**Tuning the mean nearest-neighbour distance of Cd3TeSeS (Imm2) by biaxial strain in the (001) plane**

At which biaxial strain in the (001) plane does the mean nearest-neighbour distance of Cd3TeSeS (Imm2) reach 2.616 Å, within 0.001 Å? We answer this with calculations using PET-OMAD-S in UPET. The available settings are -1, 0, +1 and +2 %. Values between them cannot be run.

Starting at 0 %, the calculation gives 2.621 Å.

At this point the result is too high. It is known that stretching a crystal usually moves its atoms apart. Applying this, the next setting is -1 %, and the run gives 2.616 Å. This is within the tolerance, so the search ends.